Tuning the uniaxial stress of Al2Ru (Fddd) by strain along [010] under uniaxial stress

Which strain along [010] under uniaxial stress gives Al2Ru (Fddd) a uniaxial stress of 2.5 GPa within 0.5 GPa? Calculations with PBEsol in VASP 6.6.1 answer this. Calculations are available only at -1.5, -0.75, +0.75 and +1.5 %.

Starting from −1.5 % gives −4.9 GPa.

The search moves to −0.75 %, because the value is too low and more stretching needs more tensile stress. The result there is −2.4 GPa.

A straight line through the last two runs reaches the target at about +0.72 %. The nearest available setting is +0.75 %, which gives 2.2 GPa.

With the result this close to 2.5 GPa, within the tolerance, no further runs are needed. The search took three runs.